# Searching among crystals of space group P3m1 that contain carbon for a chosen formation energy

Which of 12 crystals of space group P3m1 that contain carbon has a formation energy of −0.5443 eV/atom, within 0.0400 eV/atom? To answer this, the formation energy of one candidate after another is calculated with optB86b-vdW in VASP.

The volume per atom of each candidate is already known from earlier calculations and is listed in the table below.

```
candidate   volume per atom (Å³)
Ge2SnPb5C4                  22.2
VSiC2                       10.9
Zr3Al2W3C4                  13.7
Zr2Ge2SnC                   21.6
NbW2CN2                     10.6
Ti3Mo3C2N4                  10.0
NbMo2CN2                    10.5
WSiC2                       11.6
Hf3Al2W3C4                  13.4
Si2Ge2SnC                   18.3
TaVC                        12.4
Si2GeC                      14.8
```

Among crystals of space group P3m1 that contain carbon, a larger volume per atom has mostly gone together with a higher formation energy in earlier results, and the search uses this as a guide.

Starting with Zr3Al2W3C4, we obtain −0.4809 eV/atom. Since the last result is too high, Hf3Al2W3C4 is chosen next for its smaller volume per atom of 13.4 Å³. The calculation gives −0.5169 eV/atom. This crystal meets the requirement, and the search is complete after two runs.